We seek, among 9 crystals of space group Cm that contain oxygen, one with a mean nearest-neighbour distance of 1.72 Å (tolerance 0.02 Å). Candidates are calculated one by one with SevenNet-0+D3(BJ) in SevenNet 0.13.0. The mean atomic mass, already known for each candidate, is listed below.

| candidate | mean atomic mass (u) |
|---|---|
| Al2SiGeO7 | 24 |
| CaZn3O4 | 38 |
| LaY2Sc3O9 | 40 |
| AlInO3 | 38 |
| SrCaSnPbO6 | 55 |
| TaBi2SbO8 | 71 |
| Ga2SiGeO7 | 32 |
| La4S5O | 73 |
| HfTiO4 | 48 |

In earlier results for crystals of space group Cm that contain oxygen, the mean atomic mass and mean nearest-neighbour distance mostly rise together, a higher mean atomic mass going with a larger mean nearest-neighbour distance. This shapes the choice.

1. The first candidate is SrCaSnPbO6. Its mean nearest-neighbour distance comes out at 2.16 Å.
2. The value is too high. Moving to a lower mean atomic mass, Ga2SiGeO7 (32 u) gives 1.73 Å.

The result agrees with the target of 1.72 Å within the tolerance, so this is the crystal sought.